# Crystals that contain tin: selection of a crystal with a given band gap

This search concerns 9 crystals that contain tin, of which one with a band gap within 0.1 eV of 1.9 eV is to be found. Each candidate is evaluated separately in GPAW 26.7.0 with r2SCAN. These calculations start from structures relaxed with a different method, PBEsol.

For guidance, the mean atomic mass of every candidate, known in advance, is tabulated below.

```
candidate	mean atomic mass (u)
Si3Sn (P3m1)	50.7
Ge7Sn (P3m1)	78.4
MgSnSe2 (R-3m)	75.2
K2SnF6 (P-3)	34.5
Sn3Sb2 (Pn-3m)	119.9
CdSnSe2 (R-3m)	97.3
TiSnC2 (P-4m2)	47.6
Rb2SnBr2Cl4 (I4/mmm)	65.7
CdSn2Cl6 (P-31m)	62.5
```

For crystals that contain tin, earlier results indicate that the band gap is mostly smaller where the mean atomic mass is higher. The candidates are chosen on this basis.

CdSnSe2 was calculated first and yielded 0.0 eV.

To bring the value up, the next pick had a lower mean atomic mass. It was MgSnSe2, whose mean atomic mass was 75.2 u, and the result was 0.6 eV.

As the last result is too low, CdSn2Cl6, with a lower mean atomic mass (62.5 u), was calculated next and gave 1.9 eV.

This is within the tolerance of the target, so this crystal is the one sought, and the search was ended after three runs.